At what share of Ga replaced by Al does the band gap of GaAs (zinc blende) reach 0.44 eV, within 0.05 eV? We answer this with calculations using PBEsol in VASP. Only the following settings are available for runs: 0, 25, 50, 75 and 100 %.

Starting at 25 %, we find 0.75 eV.

This is too high, and one run cannot tell us which way to go. A second run at 0 % gives 0.43 eV.

Since this is within the tolerance, the search is finished after two runs.